W2MoSi6 (C222): locating the biaxial strain in the (100) plane that yields a chosen maximum zone-centre phonon frequency without LO shift

Target for this series: a maximum zone-centre phonon frequency without LO shift of 398.10 cm⁻¹ for W2MoSi6 (C222), within 3.00 cm⁻¹, by adjusting the biaxial strain in the (100) plane. Calculations are done with PET-OMat-S in UPET. It should be recorded that runs were possible at -2.4, -1.2, 0, +1.2 and +2.4 % and at no other settings.

A first calculation was made at 0 %. It gave 414.20 cm⁻¹. The value exceeds the target, and one run alone does not indicate the direction. A second run at -1.2 % gave 429.61 cm⁻¹. A linear estimate from the last two results places the target near +1.3 %. The run at +1.2 %, the closest setting available, gave 399.62 cm⁻¹. The target is thus met within the tolerance, and the search concludes.